To find which of 9 films with (010) faces had a maximum atomic spin moment of 1.11 μB (tolerance 0.08 μB), I calculated the maximum atomic spin moment candidate by candidate using the unnamed plane-wave code with r2SCAN. The crystal structures had been relaxed with PBEsol before these calculations.

Earlier calculations had given the density of states near the Fermi level for every candidate, listed below.

```
candidate          crystal structure                     film  DOS within 0.2 eV of the Fermi level (states/eV per atom)
TiRuO4(010)                        –   13 Å, O at the surface                                                        0.3
Fe3Co2Ni5B10(010)                  –   7 Å, Co at the surface                                                        0.4
TaWMo3C5(010)                      –  14 Å, Ta at the surface                                                        0.2
TaCrN2(010)                       Cm                    4.1 Å                                                        0.5
FeCoNi(010)                        –   9 Å, Fe at the surface                                                        0.9
CoNiB(010)                      Ima2                    9.8 Å                                                        0.6
MnFe2Ni3B3(010)                    –   8 Å, Mn at the surface                                                        0.4
MnFeP2(010)                   Pmn2_1                   15.5 Å                                                        0.5
FeNiB(010)                      Ima2                   10.0 Å                                                        0.5
```

Among films with (010) faces, earlier results showed density of states near the Fermi level and maximum atomic spin moment mostly rising together: a higher density of states near the Fermi level usually meant a larger maximum atomic spin moment. This guided the choice.

I started with MnFeP2(010), which gave 2.76 μB. Too high, so I moved to a lower density of states near the Fermi level and tried TaWMo3C5(010), whose density of states near the Fermi level is 0.2 states/eV per atom. The result was 0.23 μB. The last two points, on a straight line, pointed to a density of states near the Fermi level of about 0.3 states/eV per atom. Among the remaining crystals, TiRuO4(010) with 0.3 states/eV per atom was closest. It gave 1.11 μB. That matched the target of 1.11 μB within the tolerance, which made this crystal the answer.